Effective hole mass among crystals that contain strontium

Which of 15 crystals that contain strontium has an effective hole mass of 0.340 mₑ, within 0.050 mₑ? The effective hole mass is calculated with r2SCAN in VASP, one candidate at a time.

The minimum direct gap of every candidate has been calculated before. These values appear in the table.

```
candidate	structure	minimum direct gap (eV)
CsSrH3	cubic perovskite	3.248
SrCa2As2	P-3m1	2.287
SrHfAl2O6	P4/mmm	3.213
SrCaCd4As4	C2/m	0.684
SrMgTe2	P4/mmm	0.990
BaSrTi2O6	Fm-3m	2.221
SrMg2AsP	P3m1	2.486
SrMgO2	P4/mmm	2.620
SrTiO3	P6_3/mmc	2.256
SrTiGaIr	F-43m	1.065
SrCa2P2	P-3m1	2.276
SrAu2SiS4	I222	2.092
SrCu2S2	I4/mmm	1.434
Sr4As2O	I4/mmm	1.613
Sr3P2O8	R-3m	6.583
```

Earlier work on crystals that contain strontium links minimum direct gap to effective hole mass. A larger minimum direct gap mostly comes with a larger effective hole mass. The choice of candidates follows this. The first candidate is SrCa2As2. Its effective hole mass comes out at 0.608 mₑ. The result is above the target, so we pick a crystal with a smaller minimum direct gap. This is Sr4As2O, with 1.613 eV. It yields 0.428 mₑ. A linear estimate from the last two results points to a minimum direct gap of about 1.283 eV. The closest candidate left is SrCu2S2, with 1.434 eV. Its result is 1.514 mₑ. SrCu2S2 does not follow the rule of thumb. Its result lies further from the target. The minimum direct gap is clearly not the only factor, and the search goes on. Since the result is too high, the next choice is SrCaCd4As4, with a smaller minimum direct gap of 0.684 eV. The calculation gives 0.130 mₑ. By a linear estimate, the target corresponds to a minimum direct gap of about 0.798 eV. Among those left, SrMgTe2 (0.990 eV) is closest. The calculation gives 0.290 mₑ. The result matches the target within the tolerance. The search ends with this crystal after five runs.